# Band gap among crystals that contain zinc

Among 13 crystals that contain zinc, the one sought has a band gap of 0.901 eV, allowing 0.100 eV. Its band gap is obtained candidate by candidate with PBEsol+U in VASP 6.6.1. Earlier calculations give the volume per atom of each candidate, as listed below.

```
candidate,volume per atom (Å³)
Sr2ZnTeO6 (Fm-3m),12.157
BaSrZnTeO6 (F-43m),12.686
CsZnF3 (cubic perovskite),14.424
ZnCd2Br4F2 (Pmmm),28.161
ZnSiAs2 (I-42d),21.137
MgZnO2 (P-6m2),10.575
ScZnGaO4 (R3m),11.091
SrZnCdAs2 (P3m1),23.526
Mg5ZnO6 (C2/m),9.290
Zn2AlCuTe4 (I-42m),27.186
ZnCd2SeS2 (Imm2),23.585
MgZnCo4O8 (F-43m),9.151
LiZnAs (half-Heusler),16.775
```

Earlier results for crystals that contain zinc show that those with a larger volume per atom mostly have a smaller band gap. This guides the choice among the candidates. Sr2ZnTeO6 comes first. Its band gap is 1.414 eV. With the result too high, LiZnAs is chosen for its larger volume per atom of 16.775 Å³. It returns 0.944 eV. That value meets the target of 0.901 eV, so this crystal is the one looked for.